Target: a minimum direct gap of 1.399 eV for Al2SbAs (P-4m2), within 0.003 eV. Parameter: biaxial strain in the (001) plane. Method: HSE06 in PySCF. The calculations were performed on structures previously relaxed with PBE. Permitted settings for the runs: -2, -1, 0, +1 and +2 %.

At 0 %, the calculated value is 1.389 eV. Too low. With a single point the direction is undetermined, so +1 % is tried next and gives 1.378 eV. The linear estimate is -0.9 %. The next run is therefore at -1 %, and it gives 1.397 eV. The deviation from the target is within the tolerance, which ends the search.